# Biaxial strain in the (001) plane as a means of setting the volume per atom of Sr2AsF (P4/mmm)

The question addressed here is what biaxial strain in the (001) plane gives Sr2AsF (P4/mmm) a volume per atom of 24.41 Å³, allowing a deviation of 0.09 Å³. It is answered by calculations with LDA in SIESTA 5.4.2. Calculations are available only at -3, -2, -1 and 0 %.

The first run, at -1 %, gives 24.26 Å³. The result up to this point is too low. Given that stretching a crystal usually gives it more volume, the setting 0 % is taken next, and it gives 24.69 Å³. The search ends without a setting that satisfies the tolerance. The target, 24.41 Å³, falls between the results for the adjacent settings -1 % and 0 %. Of these, -1 % comes closest, giving 24.26 Å³. Interpolating linearly, the target would be reached at approximately -0.7 %.